### Adjustment of strain along [001] under uniaxial stress toward a set mean nearest-neighbour distance for Cr2HgS4 (spinel)

This search sought the strain along [001] under uniaxial stress giving Cr2HgS4 (spinel) a mean nearest-neighbour distance of 2.4330 Å, within 0.0009 Å. All runs used PET-OMat-S with UPET. Runs were possible only at -3, -2, -1 and 0 %.

At -3 %, the first run gave 2.4216 Å.

The last value came out too low. As stretching a crystal usually moves its atoms apart, the appropriate side was clear, and -2 % produced 2.4267 Å.

The last two results, joined by a straight line, pointed to about -0.8 %. The nearest setting was -1 %, which gave 2.4335 Å.

This was within the tolerance, and the search for 2.4330 Å ended after three runs.

For reference, each run is listed below in order of execution.

```
strain (%)  mean nearest-neighbour distance (Å)
-3                                       2.4216
-2                                       2.4267
-1                                       2.4335
```